Among 10 crystals that contain aluminium, we look for a longitudinal speed of sound of 10.052 km/s, within 0.040 km/s, and run MEAM in LAMMPS 22 Jul 2025 on one candidate at a time. From earlier calculations, the volume per atom of each candidate is known:

| candidate | structure | volume per atom (Å³) |
|---|---|---|
| Al4Co3Ni | Im-3m | 11.731 |
| AlCo | CsCl type | 11.685 |
| Al5CoNi4 | P4/mmm | 11.900 |
| AlPt | R-3m | 14.742 |
| Al3Co | Cu3Au type | 13.810 |
| AlNi | P4/mmm | 11.907 |
| Al2CoNi | P2_1 | 12.464 |
| Al2CoNi | Pmma | 11.857 |
| Al2CoNi | P2/m | 11.860 |
| AlN | wurtzite | 10.440 |

The search draws on earlier results for crystals that contain aluminium, in which the longitudinal speed of sound is mostly lower where the volume per atom is larger.

1. Al2CoNi (P2/m) comes first and gives 6.771 km/s.
2. The result falls short of the target. We therefore pick AlN, whose volume per atom is smaller at 10.440 Å³, and obtain 10.059 km/s.

The search therefore ends with this crystal after two runs.